# Crystals that contain phosphorus: selecting by bulk modulus

Which of these 15 crystals that contain phosphorus has a bulk modulus of 40.12 GPa, within 5.00 GPa? Each candidate is calculated in turn, with LDA in SIESTA 5.4.2.

Each candidate has a known volume per atom from earlier work. The values are these:

```
candidate	structure	volume per atom (Å³)
In2AsP	P4/mmm	21.4
Zr2PC	P4/mmm	15.2
Ga2InAs2P	P3m1	23.4
BP	zinc blende	11.5
BaPb2P2	P-3m1	28.9
AlB2PN2	Cm	12.0
Zn2PBr	P3m1	22.3
MgAgP	P-62m	16.8
Al2AsP	R3m	21.4
Ga4SbP3	Amm2	21.8
Zn2PBr	R3m	22.2
GaP	zinc blende	19.9
Ca4SbPO	I4mm	22.4
AlGaPN	P3m1	15.2
AlSiPS	P3m1	20.5
```

For crystals that contain phosphorus, a larger volume per atom mostly goes with a lower bulk modulus. We use this to pick the next candidate.

For Al2AsP, the first candidate, the calculation gives 79.77 GPa. Since the result is too high, the next candidate has a larger volume per atom. This is Ga2InAs2P, with 23.4 Å³. Its result: 70.85 GPa. The last result is too high. So a crystal with a larger volume per atom is next: BaPb2P2, with 28.9 Å³. It gives 43.17 GPa. This is the crystal that was sought.